Calculations with HSE06@PBE, run in GPAW, can tell us at which biaxial strain in the (11-20) plane the minimum direct gap of GeTe (R3m) comes to 0.71 eV, within a tolerance of 0.01 eV. These calculations start from structures that had already been relaxed, using PBEsol rather than the method applied here. It helps to keep in mind that the calculations cover just -1.5, -1, -0.5 and 0 %, and nothing beyond these settings.

Starting at 0 %, the calculation returns 0.76 eV. The first run already used a setting at one end of the available range, and its result came out too high. That leaves only settings on one side to try, so the next run uses -1 %. It gives 0.67 eV. A straight line through the last two runs reaches the target at about -0.56 %. The nearest available setting is -0.5 %, which gives 0.71 eV. The target of 0.71 eV has now been reached closely enough, and the search finishes after three runs.